Using r2SCAN in GPAW 26.7.0, the formation energy was computed candidate by candidate to find, among 12 crystals that contain niobium, one at -0.634 eV/atom within 0.050 eV/atom. The volume per atom of each candidate, known from earlier calculations, is listed below.

```
candidate     structure  volume per atom (Å³)
TaNbN2               Cm                 10.81
Zr2Ti3Nb          P-6m2                 19.09
Nb4CN3            Pm-3m                 10.82
Zr2TiNb3          P-6m2                 19.41
ZrTiNbN3           Imm2                 10.79
TaNbP2               Pc                 15.88
NbRe2Mo            C2/m                 15.66
TaNbMoP3           Amm2                 15.42
TaNbAs2            Imm2                 17.49
Ti4NbW2MoSi8       Amm2                 14.83
Ta2Nb4C3          P-3m1                 14.00
NbSiAs           P4/nmm                 16.21
```

Earlier results for crystals that contain niobium showed that those with a larger volume per atom mostly had a higher formation energy. This trend guided the choice of candidates.

1. First, -1.650 eV/atom was obtained for ZrTiNbN3.
2. As the result was too low, NbSiAs followed, with a larger volume per atom of 16.21 Å³. It gave -0.653 eV/atom.

This crystal was therefore identified as the one sought, and the search ended after two runs.